Calculations with PBEsol in GPAW were used to establish the pressure at which LiBi (P4/mmm) attained a mean nearest-neighbour distance of 3.09 Å, with a tolerance of 0.01 Å. The grid of settings comprised 0, 1, 2 and 4 GPa only.

The first run, at 4 GPa, gave 3.04 Å. The result was too low. It is known that pressure usually brings the atoms closer together. The search therefore moved to 1 GPa, and this run gave 3.11 Å.

From the last two points, a linear estimate put the target at roughly 1.9 GPa. The closest setting, 2 GPa, was used next and gave 3.09 Å. With this result inside the tolerance, the search ended.